# Finding a crystal with a chosen elastic constant C33 among crystals of space group P-62m

One at a time, candidates from 10 crystals of space group P-62m are calculated with PBEsol in the unnamed code, until one shows an elastic constant C33 of 222.0 GPa within 9.0 GPa.

The table below lists the volume per atom of every candidate, taken from earlier calculations.

```json
[
  {"candidate": "Zr6GeBi2", "volume per atom (Å³)": 22.0},
  {"candidate": "BaBr2", "volume per atom (Å³)": 32.5},
  {"candidate": "TaPdSi", "volume per atom (Å³)": 14.8},
  {"candidate": "ScIrSb", "volume per atom (Å³)": 18.6},
  {"candidate": "BaCl2", "volume per atom (Å³)": 28.1},
  {"candidate": "BaF2", "volume per atom (Å³)": 17.3},
  {"candidate": "ScNiGe", "volume per atom (Å³)": 15.0},
  {"candidate": "Ti3In3Ir2", "volume per atom (Å³)": 17.3},
  {"candidate": "Zr3Al3Cu2Pd", "volume per atom (Å³)": 16.6},
  {"candidate": "BaI2", "volume per atom (Å³)": 40.0}
]
```

For crystals of space group P-62m, earlier results suggest that the elastic constant C33 is mostly lower where the volume per atom is larger. The choice of candidates follows this trend.

For the first candidate, BaBr2, the result is 43.9 GPa. Since the value is too low, the search turns to a smaller volume per atom, choosing BaF2 (17.3 Å³). It gives 105.3 GPa. To bring the value up, a crystal with a smaller volume per atom is chosen: TaPdSi, at 14.8 Å³. It gives 306.9 GPa. On a straight line through the two latest results, the target corresponds to a volume per atom near 15.9 Å³. Next is Zr3Al3Cu2Pd, the closest of those left at 16.6 Å³. It gives 203.7 GPa. That is too low, so a crystal with a smaller volume per atom comes next: ScNiGe, whose volume per atom is 15.0 Å³. It gives 224.8 GPa. Since the value is within the tolerance, this crystal is the answer, and no further crystals need to be checked.